**A search over the biaxial strain in the (11-20) plane for a desired maximum zone-centre phonon frequency without LO shift in BN (wurtzite)**

At which biaxial strain in the (11-20) plane does the maximum zone-centre phonon frequency without LO shift of BN (wurtzite) come to 1141.33 cm⁻¹, within a tolerance of 2.00 cm⁻¹? Calculations with PBEsol, carried out in VASP 6.6.1, are used to answer this. Runs were possible at -1.6, -0.8, 0, +0.8 and +1.6 % only, and the discussion below is confined to these settings.

The first calculation, at 0 %, gives 1116.50 cm⁻¹. Because the value is too low and one run does not show which way to move, a second setting, +0.8 %, is tried. The result there is 1105.88 cm⁻¹. From the last two runs, a linear estimate gives about -1.87 %. Of the available settings, -1.6 % lies closest, and it yields 1140.68 cm⁻¹. This is sufficiently close to the target value of 1141.33 cm⁻¹, and the search ends here.